The aim was to find the strain along [100] under uniaxial stress at which the uniaxial stress of HfTiO4 (P2_1) came to 1.348 GPa, within 0.200 GPa. The runs used PET-MAD-S 1.6+D3(BJ) in UPET. Only a fixed set of settings was available for the simulations: -1, -0.5, +0.5 and +1 %.

At -1 %, the starting point, the result was -2.059 GPa.

The value so far was too low. Since more stretching needs more tensile stress, the next run used +0.5 %, which gave 1.226 GPa. That settled it. The result lay within the tolerance, and two runs had been enough.